Using VASP 6.6.1 with r2SCAN, we search for the share of Ca replaced by Sr at which Ca4InBi (P4mm) has a lattice parameter a of 5.27 Å, to within 0.01 Å. Runs can be done at 0, 37.5, 50, 87.5 and 100 %, but not at any setting in between or beyond.

The search begins at 87.5 %, with a result of 5.24 Å. Since the result is too low and the direction is not yet known, we make a second run at 37.5 %. The result is 5.06 Å. From a straight line through the two latest results, the target should be reached at about 96 %. Running at 100 %, the nearest option, gives 5.27 Å. This result is close enough, so no further runs are needed.